This section describes a search among 12 films that contain hafnium for a density of states near the Fermi level of 0.590 states/eV per atom, with a tolerance of 0.030 states/eV per atom. Calculations are performed with PBEsol in the unnamed code, one candidate at a time. The following table lists the mean nearest-neighbour distance of every candidate, as known from earlier calculations.

\begin{tabular}{lrrr}
\hline
candidate & crystal structure & film & mean nearest-neighbour distance (Å) \\
\hline
HfTiGa2As2(100) & C2 & 6.7 Å & 2.64 \\
HfTi3Pd2(101) & – & 12 Å, Hf at the surface & 2.70 \\
RaHf2(110) & – & 11 Å, Hf at the surface & 2.95 \\
Zr3HfN4(100) & Imm2 & 7.9 Å & 2.16 \\
HfTiCN(11-20) & R-3m & 7.8 Å & 2.09 \\
Hf2V2SO7(010) & – & 13 Å, S at the surface & 1.98 \\
Hf4TiN5(110) & I4/mmm & 6.7 Å & 2.15 \\
HfTiNbN3(010) & Imm2 & 8.7 Å & 2.12 \\
ZrHf5(11-20) & P-6m2 & 4.7 Å & 2.95 \\
Hf2CN(10-10) & P-3m1 & 5.5 Å & 2.19 \\
ZrHfTi2Si4(100) & – & 10 Å, Hf at the surface & 2.55 \\
Hf2TaSi2(100) & P4/mbm & 10.2 Å & 2.57 \\
\hline
\end{tabular}

The choice of candidates is guided by earlier results for films that contain hafnium, in which a larger mean nearest-neighbour distance mostly goes with a higher density of states near the Fermi level. The search starts with HfTiNbN3(010), which gives 0.437 states/eV per atom. The last result falls short of the target. A candidate with a larger mean nearest-neighbour distance is therefore calculated: Hf2CN(10-10) (2.19 Å), which yields 0.753 states/eV per atom. A linear estimate from the last two results places the target near a mean nearest-neighbour distance of 2.15 Å. The closest remaining candidate is Hf4TiN5(110), at 2.15 Å, which yields 0.363 states/eV per atom. A larger mean nearest-neighbour distance is sought in the next candidate because the last result lies below the target. This leads to Zr3HfN4(100), with 2.16 Å, which gives 0.584 states/eV per atom. The search ends here, since this crystal reaches the target of 0.590 states/eV per atom within the tolerance after four runs.